I looked for a crystal among 14 crystals of space group Pmm2 that contain arsenic whose density is 4.32 g/cm³ to within 0.20 g/cm³, computing one at a time with SevenNet-0 in SevenNet.

The mean atomic mass is already known for each candidate:

| candidate | mean atomic mass (u) |
|---|---|
| La2Ga2SbAsP2 | 84.49 |
| Lu2Ga2SbAsP2 | 93.50 |
| Mg3SbAs | 53.92 |
| Ga4BiAs3 | 89.08 |
| Al4SbAsP2 | 45.82 |
| TaNbAsP | 94.94 |
| Mg3BiAs | 71.36 |
| AlBiAsP | 85.46 |
| GaB3As4 | 50.23 |
| Al5BAs6 | 49.60 |
| AlCd3Ni3As | 76.90 |
| GaAl3As4 | 56.29 |
| AlGaIn2As2P2 | 67.27 |
| CaMgAsCl | 43.69 |

Going by past results for crystals of space group Pmm2 that contain arsenic, those with a higher mean atomic mass mostly show a higher density, and the candidate is chosen accordingly. First up: AlBiAsP, giving 5.17 g/cm³. Too high. A lower mean atomic mass should help, so AlCd3Ni3As (76.90 u) comes next and yields 7.99 g/cm³. AlCd3Ni3As breaks the rule of thumb and moves away from the target. The mean atomic mass isn't everything. Since the value is too high, the next candidate is CaMgAsCl, whose mean atomic mass is lower (43.69 u). Result: 2.87 g/cm³. A straight line through the last two results puts the target at a mean atomic mass of about 53.10 u. Closest among those left is Mg3SbAs (53.92 u), which gives 3.34 g/cm³. Linear estimate: the target sits at a mean atomic mass near 75.25 u. Of the remaining candidates, Mg3BiAs (71.36 u) is closest, giving 4.27 g/cm³. It matches 4.32 g/cm³, which ends the search after five runs.